Candidates from sheets that contain phosphorus for a required minimum direct gap

The task is to pick out, from 8 sheets that contain phosphorus, a crystal whose minimum direct gap is 0.443 eV within 0.060 eV. Candidates are run one after another with PBE in VASP.

Table of mean nearest-neighbour distances for the candidates, taken from earlier calculations:

| candidate | mean nearest-neighbour distance (Å) |
|---|---|
| MgSnP2S6 | 2.20 |
| Si4Pb2As3P3 | 2.39 |
| BiPTeSe2 | 2.61 |
| Si4Sn2As3P3 | 2.38 |
| ZnSnPCl | 2.59 |
| Si4Ge2As3P3 | 2.34 |
| GaP | 2.26 |
| BiPS3 | 2.35 |

In earlier results for sheets that contain phosphorus, a smaller minimum direct gap was mostly found together with a larger mean nearest-neighbour distance. This steers the choice.

Began with BiPS3 and got 0.779 eV. That is above the target. Moved to a larger mean nearest-neighbour distance with Si4Pb2As3P3, at 2.39 Å. Result: 1.179 eV. This went the wrong way. Si4Pb2As3P3 does not follow the rule, so there is more to it than the mean nearest-neighbour distance. Search continues. Result above target. Next candidate ZnSnPCl, whose mean nearest-neighbour distance of 2.59 Å is larger. It gives 0.544 eV. Since the last result is too high, tried BiPTeSe2 (a larger mean nearest-neighbour distance, 2.61 Å) and got 0.476 eV. This crystal meets the target of 0.443 eV. Search ended after four runs.